### Picking a candidate from crystals that contain fluorine with a given density

To find which of 11 crystals that contain fluorine has a density of 4.0 g/cm³ within 0.1 g/cm³, I calculated the density for one candidate at a time with PBEsol in Quantum ESPRESSO. Here are the candidates with their mean atomic mass, which is known beforehand.

| candidate | mean atomic mass (u) |
|---|---|
| BaSrI2F2 (R-3m) | 86.1 |
| CaLiAlF6 (P312) | 20.9 |
| CsAlF4 (P4/mmm) | 39.3 |
| CdPdF6 (R-3) | 41.6 |
| RbF (rock salt) | 52.2 |
| SrCdF4 (P4/mmm) | 46.0 |
| ScAlTl2F8 (I4/mmm) | 52.7 |
| La2Br3F3 (P-6) | 71.8 |
| RbSbF6 (R-3) | 40.2 |
| VCuI2F (P2/m) | 77.5 |
| Na3InF6 (Fm-3m) | 29.8 |

Earlier results for crystals that contain fluorine show that those with a higher mean atomic mass mostly have a higher density. That is a useful guide when choosing the next candidate. The first candidate is ScAlTl2F8, and its density comes out at 5.6 g/cm³. To bring the value down, the next candidate needs a lower mean atomic mass. That is CaLiAlF6, with 20.9 u, which gives 3.0 g/cm³. Drawing a straight line through the last two points, the target sits near a mean atomic mass of 33.1 u. The closest remaining crystal is Na3InF6, at 29.8 u, which gives 3.3 g/cm³. Fitting a straight line to the last two results gives a mean atomic mass of about 50.6 u. The remaining candidate closest to that is RbF (52.2 u), and it comes out at 3.9 g/cm³. So this crystal is the one, found after four runs.